Minimum direct gap of InAu7O4 (C2/m) as a function of biaxial strain in the (100) plane

The target is a minimum direct gap of 0.600 eV for InAu7O4 (C2/m), within 0.005 eV. I varied the biaxial strain in the (100) plane and calculated each setting with PBE in GPAW 26.7.0. The runs are limited to 0, +1, +2 and +3 %.

Starting at 0 %, I got 0.552 eV. Since the first run already used a setting at the end of the range, there was nowhere to go but back. Its value had been too low. I moved to +2 %. That run gives 0.631 eV.

A straight line through the last two runs reaches the target at about +1.2 %. The nearest available setting is +1 %, which gives 0.599 eV. That is within the tolerance, so the search stops here.